At which biaxial strain in the (100) plane does Ga2InN3 (Cm) reach a strain normal to the plane of 1.27 %, within 0.10 %? We determine this by PET-OMAD-S+D3(BJ) calculations with UPET. Each run must use one of the settings -2, -1, +1 and +2 %. Other settings are not available.

We start at +1 % and obtain -0.61 %. Known from physics: a crystal that is stretched in a plane usually gets thinner across it. With the current value too low, the search moves to -2 % and obtains 1.27 %. Since this value is within the tolerance, we stop here, after two runs.